# Biaxial strain in the (001) plane as a handle on the strain normal to the plane of FeCoB2 (P2_1/m)

What we want is the biaxial strain in the (001) plane at which FeCoB2 (P2_1/m) has a strain normal to the plane of 1.88 %, give or take 0.20 %. To find it, we run PBE calculations in VASP 6.6.1. Our options for the calculation are -1.6, -0.8, +0.8 and +1.6 %. Any answer has to be one of these.

Our first run is at +0.8 %, and it returns -0.90 %. Here is the reasoning. The value is too low, and a crystal that is stretched in a plane usually gets thinner across it. Following that, we pick -1.6 % and get 1.88 %. Close enough to 1.88 %, and the search ends after two runs.